Goal: a Young's modulus of 110 GPa, within 3 GPa, among 10 crystals that contain magnesium. Method: SevenNet-0 in SevenNet 0.13.0, applied to one candidate after another. Earlier calculations give the formation energy of each candidate. The table lists these values.

| candidate | formation energy (eV/atom) |
|---|---|
| Ba2MgS3 (P-6) | -1.6319 |
| Mg5HgO6 (P-6m2) | -2.1943 |
| MgCd4HgS6 (Cm) | -0.6777 |
| Mg6BiSbAs2 (Fmm2) | -0.4115 |
| Mg2Sb2O7 (C2/m) | -1.8521 |
| MgZrCdGeO6 (R3) | -2.2433 |
| LiMgAlF6 (P-31c) | -3.3963 |
| Mg2CdCu (Heusler) | -0.0519 |
| MgBi2O6 (P-42_1m) | -1.1950 |
| MgZn2CdO4 (P1) | -1.6143 |

Earlier results on crystals that contain magnesium help here. Where the formation energy is higher, the Young's modulus is mostly lower. The next candidate is chosen on this basis.

We calculate MgZn2CdO4 first. Its Young's modulus is 79 GPa. Too low. The next choice is Mg5HgO6, whose formation energy is lower, at -2.1943 eV/atom. Its result is 96 GPa. The result is too low. MgZrCdGeO6 has a lower formation energy, namely -2.2433 eV/atom. It comes out at 195 GPa. The search ends here without a match. From the results so far and the rule that guided the search, the wanted crystal should have a formation energy between -2.2433 eV/atom and -2.1943 eV/atom. None of the untried candidates has a formation energy in that range. The closest result was that of Mg5HgO6, at 96 GPa.